The question is at which pressure the change in volume per atom of TiB2 (P6/mmm) equals −4.144 %, to within 0.200 %. It is answered by PBEsol calculations carried out in Quantum ESPRESSO. Runs are available only at the following settings: 4, 8, 12 and 16 GPa.

At 8 GPa, the calculated value is −2.833 %. The value is too high, and the direction of change is not yet known. A second run at 4 GPa gives −1.467 %. The last two results, joined by a straight line, put the target near 11.8 GPa. The run is made at 12 GPa, the closest available setting, and gives −4.118 %. This is within the tolerance, and the search ends.